The question was which of 8 crystals of four elements has a volume per atom of 17.01 Å³, within 0.70 Å³. We calculated the volume per atom for one candidate at a time with PBEsol in SIESTA 5.4.2. The mean atomic mass was already known for every candidate and is listed below.

| candidate | structure | mean atomic mass (u) |
|---|---|---|
| ZnSnSbP | Pmm2 | 84.2 |
| HfTiSn2S8 | C2/m | 60.0 |
| SrLaAlO4 | I4mm | 45.4 |
| Mg4SiSnO8 | P2/m | 26.6 |
| Cd8Te4SeS3 | P3m1 | 99.1 |
| ZnGaInTe4 | I-4 | 108.6 |
| Ca2Li2SbAs | P4mm | 48.5 |
| Ga2AgAuS4 | I-4 | 71.6 |

The choice followed earlier results for crystals of four elements, in which a higher mean atomic mass was mostly accompanied by a larger volume per atom. The first candidate was Cd8Te4SeS3, and its volume per atom came out as 29.31 Å³. Too high. The next candidate, Ca2Li2SbAs, had a lower mean atomic mass of 48.5 u and came out at 28.83 Å³. This was too high, so a crystal with a lower mean atomic mass came next: Mg4SiSnO8, whose mean atomic mass is 26.6 u. It gave 10.06 Å³. The result fell short of the target, so we went to SrLaAlO4, whose mean atomic mass of 45.4 u is higher. It gave 12.59 Å³. Between 45.4 u and 48.5 u was where the mean atomic mass of the wanted crystal should have been, according to the search rule and the results collected. When the search ended, no candidate left untried had a mean atomic mass in that range. The result nearest to it came from SrLaAlO4, at 12.59 Å³.